Finding the biaxial strain in the plane normal to [001] that gives GaAs (zinc blende) the wanted energy above the undeformed crystal

Which biaxial strain in the plane normal to [001] gives GaAs (zinc blende) an energy above the undeformed crystal of 3.5 meV/atom, within 0.7 meV/atom? Calculations with r2SCAN in the unnamed code will tell us. Here the choice is fixed in advance: a run is possible at +0.5, +1, +1.5, +2, +2.5 and +3 % and at no other setting.

At +1 %, the first calculation comes out at 1.7 meV/atom. With the value too low, and given that the energy rises as the crystal is deformed further, the next setting to try is +2 %. It gives 6.7 meV/atom.

Since +1 % and +2 % fall on opposite sides of the target, +1.5 %, which sits between them, is next. It gives 3.8 meV/atom. Close enough to 3.5 meV/atom, and the search ends after three runs.